This search looked for the share of Au replaced by Rh that brought the Poisson's ratio of Au (fcc) to 0.4216, with a tolerance of 0.0050, using PBEsol in Quantum ESPRESSO. Calculations could be carried out only at 0, 25, 75 and 100 %.

Starting at 75 %, the calculated value was 0.3291.
The value was below the target. Since one run gave no direction, a second run followed at 25 %, giving 0.4206.
This was within the tolerance of the target, and the search ended after two runs.